At which biaxial strain in the (0001) plane does the density of states near the Fermi level of HfVN2 (P-6m2) reach 0.44 states/eV per atom, to within 0.01 states/eV per atom? We answer this with r2SCAN calculations in VASP. The set of possible settings is limited to -1.2, 0, +1.2 and +2.4 %.

At +2.4 %, the first result is 0.58 states/eV per atom. Since the first run already used a setting at the edge of the range and gave too high a value, only one direction is left. The run with +1.2 % gives 0.51 states/eV per atom. From the last two runs, a linear estimate places the target at about 0.0 %. At 0 %, the nearest available setting, we obtain 0.44 states/eV per atom. This meets the target of 0.44 states/eV per atom within the tolerance, so no further runs are needed. In total the search took three runs.